Among 16 crystals of two elements, one is sought whose minimum direct gap lies within 0.20 eV of 4.24 eV. Candidates are calculated one after the other, using r2SCAN+rVV10 in the unnamed code.

The table below gives the known mean atomic mass of every candidate.

```json
[
  {"candidate": "GeSe2 (P6_222)", "mean atomic mass (u)": 76.86},
  {"candidate": "Sc2O3 (Pna2_1)", "mean atomic mass (u)": 27.58},
  {"candidate": "Tl2O (R-3m)", "mean atomic mass (u)": 141.59},
  {"candidate": "In2O3 (R-3c)", "mean atomic mass (u)": 55.53},
  {"candidate": "MgS (Cmcm)", "mean atomic mass (u)": 28.18},
  {"candidate": "Al2O3 (R-3c)", "mean atomic mass (u)": 20.39},
  {"candidate": "Si4Ge (R3m)", "mean atomic mass (u)": 36.99},
  {"candidate": "Se2C (Pbcn)", "mean atomic mass (u)": 56.65},
  {"candidate": "MoSe2 (R3m)", "mean atomic mass (u)": 84.63},
  {"candidate": "La2O3 (R-3)", "mean atomic mass (u)": 65.16},
  {"candidate": "RuSi (P2_13)", "mean atomic mass (u)": 64.58},
  {"candidate": "GaTe (P6_3mc)", "mean atomic mass (u)": 98.66},
  {"candidate": "WO2 (P6_3/mmc)", "mean atomic mass (u)": 71.95},
  {"candidate": "GeO2 (P6_222)", "mean atomic mass (u)": 34.88},
  {"candidate": "HgSe (P3_221)", "mean atomic mass (u)": 139.78},
  {"candidate": "Si2Ge (P3m1)", "mean atomic mass (u)": 42.93}
]
```

Among crystals of two elements, those with a higher mean atomic mass mostly have a smaller minimum direct gap. The search uses this as a guide.

1. WO2 is calculated first. It gives 1.77 eV.
2. Below the target. The search turns to Al2O3, whose mean atomic mass is 20.39 u, a lower value. Its result is 7.15 eV.
3. Linear estimate from the last two results: mean atomic mass of about 48.28 u. Nearest remaining candidate: Si2Ge, at 42.93 u. Result: 1.55 eV.
4. By a straight line through the last two results, the target lies at a mean atomic mass of about 32.10 u. Among those not yet calculated, GeO2 is closest, with 34.88 u. Its result is 4.10 eV.

That is close enough to 4.24 eV. This crystal is the one looked for.